Calculations with PBE in Quantum ESPRESSO were used to determine at which biaxial strain in the (10-10) plane the minimum optical phonon frequency of Si (P6_3/mmc) came to 106.3 cm⁻¹, within 0.5 cm⁻¹. The calculations were restricted to the settings -1, -0.5, 0, +0.5 and +1 %, and no other values were accessible.

A first run was made at 0 % and gave 102.1 cm⁻¹. The value was too low. Since one run alone did not show which way to go, a second run followed at −1 %, giving 96.3 cm⁻¹. A straight line through the last two runs reached the target at about +0.72 %. The nearest available setting was +0.5 %, which gave 104.1 cm⁻¹. Drawing a straight line through the last two results placed the target near +0.92 %. The closest setting available was +1 %, and it gave 106.0 cm⁻¹. Since this fell within the tolerance, the search stopped after four runs.